Among crystals of space group P3m1, one with the right basal-plane lattice thermal conductivity at 300 K

The search covers 9 crystals of space group P3m1, looking for one with a basal-plane lattice thermal conductivity at 300 K of 54.40 W/(m K), within 2.00 W/(m K). Each candidate is calculated separately with PBEsol in VASP. Earlier calculations supply one number per candidate, the transverse speed of sound:

\begin{tabular}{lr}
\hline
candidate & transverse speed of sound (km/s) \\
\hline
MgCd2Se3 & 1.762 \\
CaMg2AsP & 3.718 \\
AlGa2P3 & 3.768 \\
AlGaBAs3 & 3.277 \\
ScAl2N3 & 4.259 \\
MgBeCdS3 & 2.438 \\
ScAlAs2 & 1.863 \\
Al3GaIn2Sb6 & 2.235 \\
Al2GaSb3 & 2.522 \\
\hline
\end{tabular}

A pattern from earlier results for crystals of space group P3m1 helps here: those whose transverse speed of sound is higher mostly have a basal-plane lattice thermal conductivity at 300 K that is higher.

We begin with CaMg2AsP. Its basal-plane lattice thermal conductivity at 300 K comes out as 5.55 W/(m K). The result is too low. Aiming higher, we pick a candidate with a higher transverse speed of sound, namely ScAl2N3 with 4.259 km/s, and obtain 108.81 W/(m K). A straight-line estimate from the last two runs calls for a transverse speed of sound of around 3.974 km/s. Next comes AlGa2P3, the nearest remaining candidate at 3.768 km/s, which gives 54.61 W/(m K). That is close enough to the target to end the search, after three runs, with this crystal.